Using PBEsol in GPAW 26.7.0, we searched among 13 crystals of space group Cm for one whose effective electron mass is 0.43 mₑ, allowing a deviation of 0.02 mₑ, and calculated the candidates one by one.

As a starting point, the band gap of each candidate, obtained in earlier calculations, is given in the table below.

```
candidate      band gap (eV)
Pb4TeS3                0.718
ZnCdSi2O6              1.417
Zn5PbSe4S2             0.848
NaLiY2Se4              1.215
Al2InSb3               0.647
Cd4Se3S                0.614
Al2In2BAs5             0.350
Cd4Pb4SeS7             1.249
TaIn2SbO8              1.467
YAs3O8                 1.252
Cd5PbSe3S3             0.755
Al3Ga2InAs3P3          1.284
Sc2Al3InN6             1.676
```

Within crystals of space group Cm, earlier results show the band gap and the effective electron mass rising together for the most part, with a larger band gap mostly meaning a larger effective electron mass, and this informed the order of the search.

The search opened with Zn5PbSe4S2, which gave 0.18 mₑ. Since the value lay below the target, the next candidate was NaLiY2Se4, which has a larger band gap of 1.215 eV, and its calculation returned 0.43 mₑ. The search therefore stopped with this crystal as the one being looked for.